Among 9 crystals with the wurtzite structure, we are looking for an effective hole mass of 0.692 mₑ, within 0.030 mₑ, calculating one candidate after another with PBE in the unnamed code. For each candidate, the minimum direct gap is known from calculations done before. The values are:

```
candidate,minimum direct gap (eV)
CdTe,0.62
GaP,1.28
GaN,1.71
MgO,3.41
CdSe,0.54
BN,8.24
CdS,1.11
AlN,4.03
CuCl,0.56
```

In earlier results for crystals with the wurtzite structure, those with a larger minimum direct gap have tended to show a larger effective hole mass, and we use that to choose the next candidate. The search opens with CdTe. Its effective hole mass is 0.167 mₑ. The value is too low, so we went for AlN, which has a larger minimum direct gap of 4.03 eV. It gives 0.656 mₑ. That is too low, so we moved to a crystal with a larger minimum direct gap: BN, at 8.24 eV. It gives 0.694 mₑ. With that, we have found the crystal we wanted, and no further candidates need checking.